The biaxial strain in the (001) plane is varied until the calculated density of HfCl4 (P2/c) comes within 0.01 g/cm³ of 4.05 g/cm³. All runs use rev-vdW-DF2 in VASP 6.6.1. The admissible settings for a run are limited to -2, -1, 0, +1 and +2 %.

Starting at +1 %, the calculation gives 3.92 g/cm³. At this stage the result was too low. It is known that stretching a crystal usually lowers its density. Accordingly, the search moved to 0 %, where the calculated value was 3.98 g/cm³. A linear estimate from the last two runs places the target near −1.2 %. The closest available setting is −1 %, which gives 4.04 g/cm³. This satisfies the tolerance. In total the search comprised three runs.